Calculations with PBE+D3(BJ), performed in GPAW, are used to determine the biaxial strain in the (0001) plane at which W2Se3S (P3m1) attains a minimum direct gap of 1.173 eV, within 0.020 eV. Runs are restricted to the settings -0.75, 0, +0.75 and +1.5 %.

Starting at 0 %, the calculation gives 1.316 eV. This value is too high, and a single run does not show which way to go. A second run is therefore made at +1.5 %, giving 1.127 eV. Since the target falls between the values at 0 % and +1.5 %, a run is made at +0.75 %, which lies between these settings. It yields 1.218 eV. The search ended without a matching setting. The results for +0.75 % and +1.5 %, adjacent among the available settings, bracket the target of 1.173 eV, yet both lie outside the tolerance. The nearest result, 1.218 eV, belongs to +0.75 %, and a straight line between the two results reaches the target at approximately +1.12 %.